We want to find which of 12 crystals of space group P-4m2 has a volume per atom of 11.402 Å³, within 0.600 Å³. We calculate the volume per atom for one candidate at a time with PBE in VASP. For every candidate, the mean atomic mass is already known. The table shows these values.

| candidate | mean atomic mass (u) |
|---|---|
| K3NaTe2 | 65.91 |
| SiGe2Sn | 73.01 |
| Ta2NbSiO8 | 50.91 |
| HfGeO4 | 52.52 |
| Co2NiIrGe2 | 85.67 |
| BiAsO4 | 57.98 |
| LiMg2In2Ni3 | 57.66 |
| Zr4CoNi2P8 | 52.60 |
| Mn3PdN | 57.05 |
| Hf3GeO8 | 61.34 |
| Mn2Ni3Ag3 | 76.20 |
| TiGeO4 | 30.75 |

Among crystals of space group P-4m2, a higher mean atomic mass mostly goes with a larger volume per atom, according to earlier results. This guides which candidate I pick next.

For the first candidate, Co2NiIrGe2, we obtain 13.558 Å³. To bring the result down, we look for a crystal with a lower mean atomic mass. SiGe2Sn, at 73.01 u, gives 25.657 Å³. Instead of approaching the target, the result for SiGe2Sn moves away from it. So the mean atomic mass is only part of the picture, and we carry on. Since the last value is too high, the next candidate is HfGeO4, with a lower mean atomic mass of 52.52 u. We obtain 10.850 Å³. The result falls within the tolerance, so this is the crystal the search is after.